This part of the data set looks for a crystal among 12 films that contain nitrogen whose ionisation energy is 3.2 eV, to within 0.1 eV. Candidates are calculated one after the other with PBE in Quantum ESPRESSO 7.5.

Earlier calculations supply the mean nearest-neighbour distance of the candidates, and the table below gathers these values.

```
candidate         crystal structure    film  mean nearest-neighbour distance (Å)
Sc2AlN3(001)                   Immm  18.5 Å                               2.1078
Si2N2O(010)                  Cmc2_1   5.5 Å                               1.6409
Sc2AlInN4(11-20)               P3m1   5.2 Å                               1.9798
GaInN2(010)                  Pmc2_1  17.7 Å                               2.0082
BaCSNCl(010)                 P2_1/m   9.3 Å                               1.9695
BN(110)                 zinc blende   9.0 Å                               1.5261
Sc2InN3(001)                   Immm  14.5 Å                               2.1892
SiGeN2O(010)                     Cc  11.4 Å                               1.6975
Al2GaInN4(11-20)               P3m1   4.9 Å                               1.8857
GaN(10-10)                 wurtzite  11.2 Å                               1.9113
YScN2(110)                   P4/mmm  16.5 Å                               2.2936
AlIn2N3(100)                 Cmc2_1  10.3 Å                               1.9799
```

In earlier results for films that contain nitrogen, a lower ionisation energy mostly appears together with a larger mean nearest-neighbour distance, and the search used this relation to decide which candidates to calculate.

1. For BN(110), the first crystal tried, the result is 6.7 eV.
2. That result is too high, so the next candidate is a crystal with a larger mean nearest-neighbour distance: Sc2InN3(001), whose mean nearest-neighbour distance is 2.1892 Å. It gives 3.7 eV.
3. Being above the target, this calls for a larger mean nearest-neighbour distance. The next candidate is therefore YScN2(110), whose mean nearest-neighbour distance of 2.2936 Å leads to 3.2 eV.

That result matches the target of 3.2 eV, so this crystal is the one that was sought.